The aim is a crystal among 11 single layers whose work function is 4.38 eV, within 0.06 eV. The work function is obtained with PBE in GPAW 26.7.0 for one candidate after another.

The following values of mean nearest-neighbour distance come from earlier calculations on the candidates.

| candidate | mean nearest-neighbour distance (Å) |
|---|---|
| FeSe | 2.311 |
| GeSn2Te2Se4 | 2.724 |
| V2ReMoS8 | 2.365 |
| HfTiTe3Se | 2.707 |
| ZrTiSb2Br2 | 2.723 |
| ZrTaSe4 | 2.632 |
| CoS2 | 2.249 |
| CoTe2 | 2.549 |
| NbCrS4 | 2.398 |
| CoSe2 | 2.375 |
| ZrSnBi2Br2 | 2.918 |

Earlier data on single layers show that the work function is mostly smaller where the mean nearest-neighbour distance is larger. This holds for single layers and directs the search.

1. A first calculation for ZrTiSb2Br2 yields 4.65 eV.
2. The target lies below this value, so ZrSnBi2Br2, at a larger mean nearest-neighbour distance of 2.918 Å, is calculated next: 4.35 eV.

This is the crystal sought. The search took two runs.